A density of states near the Fermi level to order: choosing from crystals that contain sulfur

Among 11 crystals that contain sulfur, I looked for a density of states near the Fermi level of 0.23 states/eV per atom to within 0.01 states/eV per atom, calculating one candidate at a time with LDA in Elk. The geometries were relaxed beforehand, using rev-vdW-DF2.

I started from the known mean atomic mass of each candidate:

| candidate | structure | mean atomic mass (u) |
|---|---|---|
| HfReSe2S2 | P-6m2 | 97.79 |
| PtMoS4 | P2/m | 69.88 |
| ReWSe2S2 | P-6m2 | 98.69 |
| TiWSe2S2 | P3m1 | 75.63 |
| TaCrS4 | P-6m2 | 60.20 |
| MoSnS4 | P-3m1 | 57.15 |
| TiS2 | CdI2 type | 37.33 |
| ZnSnS2 | P4mm | 62.05 |
| TaMoS4 | P-6m2 | 67.52 |
| NbWSe2S2 | P3m1 | 83.13 |
| Ga2Ge2S5 | P-3m1 | 49.45 |

Among crystals that contain sulfur, earlier results suggest that a higher mean atomic mass mostly goes with a higher density of states near the Fermi level. That gave me a way to choose. First up is TaMoS4, with a density of states near the Fermi level of 0.39 states/eV per atom. Since the value is too high, I chose Ga2Ge2S5, with a mean atomic mass of 49.45 u, which is lower. The result is 0.11 states/eV per atom. The linear estimate from the last two results is a mean atomic mass of about 57.19 u. MoSnS4, with 57.15 u, is nearest among those left and gives 0.23 states/eV per atom. That value is what I was looking for, so the search ends with this crystal.